Which thickness of a film with (010) faces gives Mg2SeS (Pmmn) an electron affinity of 2.897 eV, allowing 0.010 eV? The answer comes from calculations with PBEsol, run in VASP. Runs can only be done at 5.3, 10.6, 16 and 21.3 Å. Nothing in between is available.

At 10.6 Å, the first calculation yields 3.061 eV. With the value too high and no trend from one run, the next calculation at 16 Å gives 3.094 eV. Since the last step led away from the target, we go to the other side, to 5.3 Å, and obtain 2.899 eV. This meets the tolerance, which ends the search after three runs.